Search among crystals of space group Imm2 for a target band gap

Among 14 crystals of space group Imm2, one with a band gap of 2.2 eV within 0.1 eV is searched for. Each candidate is calculated in turn with PBE using VASP 6.6.1. Each candidate is listed below together with its known mean atomic mass.

| candidate | mean atomic mass (u) |
|---|---|
| AlGa2SbP2 | 58.4 |
| Na2LiN3O6 | 15.9 |
| LuYAl2O6 | 41.4 |
| HfAl2PbO6 | 53.6 |
| Al2In3P5 | 55.3 |
| Zn3TeSe2 | 80.3 |
| Mg2ZnIn | 57.2 |
| Hf2TaNbC4 | 84.9 |
| Cd5TeSeS3 | 86.5 |
| AlIn4Sb5 | 109.5 |
| Ga5Sb4N | 85.0 |
| Al2Ga3AsP4 | 46.2 |
| YSc4AlInN7 | 36.3 |
| TaMoN2 | 76.2 |

Earlier results for crystals of space group Imm2 show that those with a higher mean atomic mass mostly have a smaller band gap. This is used to guide the choice of candidates.

Al2Ga3AsP4 is calculated first, giving 1.4 eV. This is too low, so a crystal with a lower mean atomic mass is taken next: YSc4AlInN7, with 36.3 u. It gives 0.7 eV. The value for YSc4AlInN7 departs from the target despite the rule of thumb, indicating that the mean atomic mass is not decisive by itself. The search proceeds. Since the value is too low, Na2LiN3O6 is calculated next for its lower mean atomic mass of 15.9 u. The result is 2.2 eV. The search among the crystals ends here, since this one fulfils the condition.